At which share of Bi replaced by As does the lattice parameter a of AlGaBi2 (P-4m2) reach 4.3718 Å, within 0.0200 Å? Calculations with PBEsol in GPAW 26.7.0 answer this. The choice of setting is restricted to 0, 25, 50, 75 and 100 %.

The first run, at 100 %, gives 4.0237 Å. Since the first run, at an extreme setting, came out too low, only the settings on one side remain. Setting 75 % follows and gives 4.1363 Å. A straight line through the last two runs reaches the target at about 23 %. The nearest available setting, 25 %, gives 4.3652 Å. This meets the target within the tolerance, and no further runs are needed.